## Which pressure gives TiMoN2 (P-6m2) the wanted density

Search over the pressure for TiMoN2 (P-6m2), target density 7.353 g/cm³, tolerance 0.010 g/cm³. Method r2SCAN, program VASP. The calculations can be done at 0, 3, 6 and 9 GPa and at no other settings.

Run 1, at 3 GPa, gives 7.290 g/cm³.

The value is too low. Pressure raises the density, so the search moves to 6 GPa, which gives 7.354 g/cm³.

The target was 7.353 g/cm³, and this result is within tolerance. Done.